At which biaxial strain in the (11-20) plane does the volume per atom of CoCuSn2 (P-3m1) come to 17.440 Å³, within 0.010 Å³? Calculations with r2SCAN in VASP answer the question. Runs exist only at the following settings: -1.5, -1, -0.5 and 0 %.

At 0 %, the first calculation yields 17.600 Å³. The current value is too high, and stretching a crystal usually gives it more volume. The search therefore continues with -1 %, where it finds 17.441 Å³. That matches the target of 17.440 Å³ within the tolerance, and the search ends after two runs.